# Uniaxial stress of Mg7Zn (P-6m2) as a function of strain along [1-100] under uniaxial stress

For Mg7Zn (P-6m2), which strain along [1-100] under uniaxial stress gives a uniaxial stress of 0.38 GPa, within 0.07 GPa? Each run is a PBEsol calculation in VASP. The set of possible settings is fixed. It consists of -1, -0.5, +0.5 and +1 %.

First run: +1 %, giving 0.68 GPa. Because more stretching needs more tensile stress and the current value is too high, the next setting to try is -0.5 %. This yields -0.35 GPa. A straight line through the last two runs reaches the target at about +0.56 %. The nearest available setting is +0.5 %. It gives 0.34 GPa. The target was 0.38 GPa. This result is within the tolerance, so the search ends.